# Finding a target volume per atom among crystals of three elements

Which of 10 crystals of three elements has a volume per atom of 11.822 Å³, within 0.500 Å³? We calculate the volume per atom for one candidate at a time with PBEsol in VASP 6.6.1. For all candidates, the mean atomic mass is available beforehand, as listed below.

```
candidate          mean atomic mass (u)
Co2SiGe (Pmn2_1)                     55
Ga2Cu3Ag3 (P-6m2)                    82
MgZrSb2 (R-3m)                       90
Zn3Te2Se (I4/mmm)                    88
Hf3TiS8 (I-42m)                      70
ZrTi3N4 (Pm-3m)                      36
Ti2CuAu (P4mm)                       89
Al2GaAs3 (Cc)                        58
ZrHf2O6 (Immm)                       60
GePbO2 (Cmc2_1)                      78
```

The choice follows a trend in earlier results for crystals of three elements: where the mean atomic mass is higher, the volume per atom is mostly larger as well. The first candidate is Hf3TiS8, with a volume per atom of 19.491 Å³. Too high, so we turn to ZrTi3N4, whose mean atomic mass of 36 u is lower. It gives 10.051 Å³. The result lies below the target. We move to a higher mean atomic mass and take Co2SiGe (55 u), which yields 11.961 Å³. With this result, the crystal matches the target, and the search finishes.